## Finding the strain along [001] under uniaxial stress at which CoNi3Si8 (Pmmm) reaches a target mean nearest-neighbour distance

Finding the strain along [001] under uniaxial stress at which the mean nearest-neighbour distance of CoNi3Si8 (Pmmm) is 2.336 Å, within 0.001 Å, took several MACE-MPA-0 calculations in MACE, which I describe below. Bear in mind that the calculations can be set up at 0, +1.2, +2.4 and +3.6 % and at no other settings.

The first setting was 0 %, with a result of 2.326 Å. Since the value was too low and stretching a crystal usually moves its atoms apart, the sensible next step was +1.2 %. It gave 2.330 Å. This was in the right direction but still short, so I continued to +2.4 % and got 2.334 Å. Going on in the same direction, to +3.6 %, seemed the natural next step, since the last one had not gone far enough. The result there was 2.337 Å. Since this lies within the tolerance, the search was complete after four runs.